Finding the biaxial strain in the (001) plane that gives CdO (rock salt) a specified density

The task is to find the biaxial strain in the (001) plane at which the density of CdO (rock salt) reaches 7.64 g/cm³, within 0.01 g/cm³. This is answered by calculations with LAK in VASP. A run may be performed at each of the settings -1.6, -0.8, 0, +0.8 and +1.6 %, but at no other setting.

A first run is made at −0.8 %. It gives 7.82 g/cm³. The result so far is too high, and since stretching a crystal usually lowers its density, the setting +0.8 % is the appropriate next step. It gives 7.70 g/cm³.

A straight line through the last two runs reaches the target at about +1.60 %. The nearest available setting is +1.6 %, which gives 7.64 g/cm³. The result agrees with the target of 7.64 g/cm³ within the tolerance, so the search is complete after three runs.